# ZnGaInTe4 (I-4): finding the biaxial strain in the (001) plane for a given density

Search for the biaxial strain in the (001) plane that brings the density of ZnGaInTe4 (I-4) to 6.06 g/cm³, within 0.03 g/cm³. The values are calculated with PBEsol in VASP. Runs can be made only at -3, -1.5, +1.5 and +3 %. Settings in between cannot be run.

A first calculation at -1.5 % yields 5.94 g/cm³.

Because stretching a crystal usually lowers its density and the current value is too low, the next setting to try is -3 %. This yields 6.07 g/cm³.

That meets the tolerance, and the search stops after two runs.

Exactly 6.06 g/cm³ lies at roughly -2.88 %, by interpolation between the runs.